Which share of Cs replaced by K gives CsF (rock salt) a transverse speed of sound of 1.781 km/s, allowing 0.040 km/s? The answer comes from calculations with PBEsol, run in VASP. Runs can only be done at 0, 25, 50, 75 and 100 %. Nothing in between is available.

At 25 %, the first calculation yields 1.665 km/s. This is too low, and a single run does not show which way to go. A second run at 0 % gives 1.515 km/s. The linear estimate from the last two runs puts the target near 44 %. We run at 50 %, the closest setting, and obtain 1.871 km/s. Between the neighbouring settings 25 % and 50 % the result passes 1.781 km/s, yet neither lands within the tolerance. 50 % is nearer, at 1.871 km/s. By straight-line interpolation, the target would be reached at about 39 %.